# Screening crystals that contain tungsten for a target density of states near the Fermi level

Among 11 crystals that contain tungsten, a crystal with a density of states near the Fermi level of 1.084 states/eV per atom, within 0.030 states/eV per atom, is sought. Each candidate is calculated in turn with PW91 using Quantum ESPRESSO 7.5. All structures were relaxed with PBE before these calculations.

The candidates and their known mean atomic mass are as follows.

| candidate | mean atomic mass (u) |
|---|---|
| WMoN2 (P-3m1) | 76.95 |
| Ta3W2C5 (Immm) | 97.06 |
| HfWSi2 (P4/mmm) | 104.62 |
| Ti2V2WC5 (R3m) | 44.15 |
| TaNb2WGe4 (R3m) | 105.14 |
| Al2W (antifluorite) | 79.27 |
| Nb3W (Fm-3m) | 115.64 |
| ZrHfNb2WN5 (Imm2) | 70.94 |
| Nb2W2C3N (Fmm2) | 75.44 |
| Ta2W2C3N (Fmm2) | 97.45 |
| WC (WC type) | 97.93 |

Among crystals that contain tungsten, those with a higher mean atomic mass have mostly had a higher density of states near the Fermi level in earlier results, and the search uses this as a guide.

Candidate 1 is ZrHfNb2WN5, and the result is 0.351 states/eV per atom.

The result is too low. The next candidate, Nb3W, has a higher mean atomic mass (115.64 u) and gives 1.093 states/eV per atom.

This crystal therefore meets the criterion, and the search stops after two runs.